We sought the biaxial strain in the (110) plane at which GaN (zinc blende) had a density of 5.90 g/cm³, within 0.01 g/cm³, and answered the question with Stillinger-Weber in LAMMPS. Only the settings 0, +1, +2 and +3 % were open to calculation.

Starting at 0 %, the calculation gave 6.05 g/cm³.
The value obtained so far was too high. Since stretching a crystal usually lowers its density, the next run used +1 %, which gave 5.98 g/cm³.
A straight line through the last two runs reached the target at about +2.1 %. The nearest available setting was +2 %, which gave 5.90 g/cm³.
The result was therefore close enough to the target of 5.90 g/cm³, and no further runs were made.

The complete record of runs, in the order in which they were made, is given in the following table.

| strain (%) | density (g/cm³) |
|---|---|
| 0 | 6.05 |
| 1 | 5.98 |
| 2 | 5.90 |